We sought the share of Sc replaced by In at which the Poisson's ratio of Sc5AlN6 (P2/m) reaches 0.2498 within 0.0030, using PET-OMat-S+D3(BJ) calculations in UPET 0.3.1. Calculations are available only at the following settings: 0, 40, 60 and 80 %.

An initial calculation at 0 % yields 0.2060.

A value below the target at the limiting setting restricted the search to the settings on the opposite side. Accordingly, 60 % was chosen for the second run, and it gave 0.2498.

The result is within the tolerance, so no further runs were required.